Out of 14 crystals that contain tungsten, which has an elastic constant C33 of 707.2 GPa, within 20.0 GPa? I computed candidates one after another with SevenNet-0 in SevenNet. Previous calculations provide the formation energy for each candidate, listed below.

| candidate | structure | formation energy (eV/atom) |
|---|---|---|
| TiW2CN2 | P-6m2 | -0.5368 |
| Ta2WCN2 | P3m1 | -0.4763 |
| TaCuW2 | P4mm | 0.0539 |
| MnZnAl9W | P-6m2 | -0.1273 |
| Co3Rh3WMo | P-4m2 | -0.1328 |
| WSiC2 | P3m1 | 0.0889 |
| WMo2N | P6_3/mmc | -0.1538 |
| TaNbW2 | P4/mmm | -0.1703 |
| WN | wurtzite | -0.2241 |
| Ti2Co5NiW2 | P4/mmm | -0.1360 |
| WSiGe | I4mm | -0.2011 |
| NiPt2W | P4/mmm | -0.2552 |
| TaWCN | P3m1 | -0.2934 |
| Ti2CrWN4 | P-3m1 | -0.9810 |

Earlier results for crystals that contain tungsten show that a higher formation energy mostly goes with a lower elastic constant C33, which guides the choice here.

WMo2N goes first and gives an elastic constant C33 of 331.0 GPa.

Too low. A lower formation energy should help, so the next candidate is TiW2CN2, with a formation energy of -0.5368 eV/atom. It gives 713.5 GPa.

This crystal fits, so the search stops.